# Selection by minimum direct gap within crystals that contain antimony

This section reports on a search among 12 crystals that contain antimony for one with a minimum direct gap of 1.38 eV, with a tolerance of 0.04 eV. Each candidate is calculated in turn with PBEsol0 in PySCF. Structural relaxation had been carried out in advance with r2SCAN, and the resulting geometries were used as given.

The known values of mean atomic mass for the candidates are collected in the table below.

```
candidate,mean atomic mass (u)
Al3Sb2As (P3m1),66.56
Li2CuSb (F-43m),49.80
AlIn2SbP2 (Imm2),73.39
B4SbAsP2 (Pmm2),37.73
Li2AgSb (F-43m),60.88
AlIn3Sb2As2 (C2),95.60
AlIn2SbAs2 (Imm2),88.04
Ga4SbAs3 (P-43m),78.18
Al3InSbP3 (Pmm2),51.31
Al4SbAs3 (P-43m),56.81
AlIn2SbAs2 (I-4m2),88.04
AlIn2SbP2 (I-4m2),73.39
```

For crystals that contain antimony, a higher mean atomic mass has mostly been accompanied by a smaller minimum direct gap in earlier results. This relation is used to direct the search.

The search started from Li2CuSb, for which the calculated minimum direct gap is 2.14 eV.

The last result is too high, so a crystal with a higher mean atomic mass was taken next: Ga4SbAs3, with a mean atomic mass of 78.18 u. It gave 1.35 eV.

The result matches the target of 1.38 eV, so this is the crystal that was looked for.